Runs with r2SCAN in VASP determine at which strain along [100] under uniaxial stress the density of LaTaO4 (Cmc2_1) comes to 7.82 g/cm³, within 0.01 g/cm³. Calculations are available only at -3, -1.5, 0, +1.5 and +3 %.

The first run, at 0 %, gives 7.75 g/cm³. The value so far is too low. Since stretching a crystal usually lowers its density, the next setting is -1.5 %, which gives 7.78 g/cm³. Fitting a straight line to the last two runs puts the target near -3.5 %. At -3 %, the nearest available setting, the result is 7.82 g/cm³. With the target of 7.82 g/cm³ met within tolerance, no further run is needed. The search took three runs.